Which biaxial strain in the (0001) plane gives Si4SnC5 (R3m) a volume per atom of 11.298 Å³, within 0.050 Å³? Calculations with LAK in VASP 6.6.1 will tell us. The runs available to us cover -1.5, 0, +1.5 and +3 %, and nothing in between.

The first run, at 0 %, gives 11.574 Å³. So far the result is too high. We know that stretching a crystal usually gives it more volume. That points us to -1.5 %, which comes out at 11.263 Å³. That is within the tolerance, so we stop. Between the runs, an interpolation puts exactly 11.298 Å³ at about -1.33 %.